Among 12 crystals of space group Cmc2_1 that contain oxygen, the search looks for one with a volume per atom of 14.4 Å³ (within 0.1 Å³). Each candidate is calculated separately with PBE+U in VASP. Below, the candidates are listed with their mean atomic mass, which did not need to be calculated for the search.

| candidate | mean atomic mass (u) |
|---|---|
| V2SiO5 | 26.2 |
| KCo4BiO7 | 45.8 |
| Mn2GeO5 | 32.8 |
| KCo4SbO7 | 39.1 |
| Mn2In3CoO9 | 43.8 |
| ScVCd2O6 | 41.7 |
| CaV3FeO8 | 29.0 |
| Nd2EuTa2O9 | 67.6 |
| V2GeO5 | 31.8 |
| V2SnO5 | 37.6 |
| SrEuNb2O7 | 48.9 |
| Ca2FePO6 | 26.3 |

For crystals of space group Cmc2_1 that contain oxygen, the mean atomic mass and the volume per atom have mostly risen together in earlier results. Those with a higher mean atomic mass tend to have a larger volume per atom, and this guides the choice. The search starts with KCo4BiO7, whose volume per atom turns out to be 13.8 Å³. That is below the target. The next candidate therefore has a higher mean atomic mass: SrEuNb2O7, at 48.9 u, which gives 14.5 Å³. This crystal meets the target of 14.4 Å³, which ends the search.